How the strain along [0001] under uniaxial stress is chosen to give Hf2WMo3N6 (P3m1) a wanted uniaxial stress

A value of the strain along [0001] under uniaxial stress is looked for at which the uniaxial stress of Hf2WMo3N6 (P3m1) lies within 1.00 GPa of −9.60 GPa. The calculations are done in VASP 6.6.1 with r2SCAN. Runs are restricted to a fixed set of settings, namely -1.6, -0.8, +0.8 and +1.6 %.

A value of −4.77 GPa is found in the first run, which is made at −0.8 %. The result obtained so far is too high. This can be corrected by using the fact that more stretching needs more tensile stress. On that basis −1.6 % is chosen, giving −9.47 GPa. The target is therefore met within the tolerance, and the search ends here after two runs.